The target is an estimated Vickers hardness of 6.25 GPa, with a tolerance of 0.03 GPa. We compute candidates from 9 crystals of space group Amm2 that contain phosphorus one after the other, using PBE in VASP. The table below lists the volume per atom of each candidate from earlier calculations.

| candidate | volume per atom (Å³) |
|---|---|
| AlGa3SbP3 | 23.1 |
| AlB3SbP3 | 15.2 |
| Al2Ga2SbAs2P | 24.5 |
| Al4SbAsP2 | 23.7 |
| AlGa3Sb2P2 | 25.2 |
| Ga4SbP3 | 23.0 |
| In4SbP3 | 28.8 |
| Ga4SbAsP2 | 23.7 |
| Al4SbP3 | 23.0 |

Among crystals of space group Amm2 that contain phosphorus, a larger volume per atom has mostly gone together with a lower estimated Vickers hardness in earlier results, and the search makes use of this. We start with AlGa3Sb2P2. The calculation gives 5.56 GPa. This is too low, so we take a crystal with a smaller volume per atom next: AlGa3SbP3, whose volume per atom is 23.1 Å³. It gives 6.27 GPa. That is within the tolerance, so the search has found its crystal.